# Matching a chosen density within a set of crystals that contain sulfur

Goal of this workflow: among 10 crystals that contain sulfur, find one whose density is within 0.1 g/cm³ of 5.3 g/cm³. The candidates are calculated one at a time in VASP at the r2SCAN level.

Each candidate's mean atomic mass is available from the outset and is listed below.

```
candidate              mean atomic mass (u)
Mg3CdTeS3 (P3m1)                         51
Ba3As2S8 (P-3m1)                         63
HfSnS4 (Pmma)                            71
HgS (wurtzite)                          116
Hf2Si2SO7 (Cm)                           46
LaLu4Sc3S12 (Pm)                         68
LuTlS2 (R-3m)                           111
ZnPbS2 (P-4m2)                           84
ZnCu2GeSe2S2 (Pmn2_1)                    61
Cd2SeS (Cm)                              84
```

Previous results for crystals that contain sulfur show density mostly increasing with mean atomic mass, so the candidates are chosen with that in mind.

1. Our first calculation is for Mg3CdTeS3, with a result of 3.3 g/cm³.
2. Below target. Going to a higher mean atomic mass, we calculate ZnPbS2 (84 u) and get 5.3 g/cm³.

This is the crystal we were looking for, and the search ends here.